We vary the strain along the line at right angles to a shortest lattice vector under uniaxial stress for WMoS4 (single layer). The goal is a maximum zone-centre phonon frequency without LO shift of 457.1 cm⁻¹, within 0.6 cm⁻¹. The calculations use PBEsol in VASP. The calculations can be done only at 0, +1.5, +3 and +6 %.

We start at 0 %. The result is 460.0 cm⁻¹.

The first run sits at one end of the available settings. Its value is too high. Settings on one side remain to be tried. Next comes +3 %, with a result of 454.1 cm⁻¹.

Draw a straight line through the last two results. It meets the target near +1.5 %. The closest setting we can use is +1.5 %, which gives 457.2 cm⁻¹.

This result matches 457.1 cm⁻¹ within the tolerance. So the search is complete.